Screening crystals that contain tellurium for a target bulk modulus

We search 9 crystals that contain tellurium for a bulk modulus of 32.42 GPa, within 3.00 GPa. One candidate is calculated at a time, with CHGNet 0.3.0 in the chgnet package.

The table lists the volume per atom of each candidate from earlier calculations.

```
candidate,volume per atom (Å³)
LiInTe2 (I-42d),33.833
Pb3Te2Se (P-3m1),33.667
GeTe (rock salt),27.165
MoTe2O9 (Cmmm),15.250
Bi2TeO2 (I4/mmm),20.971
MoTeS (F-43m),22.405
ZnTeO4 (P2/c),11.626
MgZnTe2O8 (P2),11.521
Fe3TeO6 (R3),11.772
```

In earlier results for crystals that contain tellurium, the volume per atom and the bulk modulus mostly move in opposite directions. A larger volume per atom points to a lower bulk modulus. This guides the search.

The first candidate is GeTe. Its bulk modulus comes out as 44.95 GPa. The result is above the target. Next is Pb3Te2Se, whose volume per atom is larger, at 33.667 Å³. It gives 31.02 GPa. The search is complete. This is the crystal it was looking for.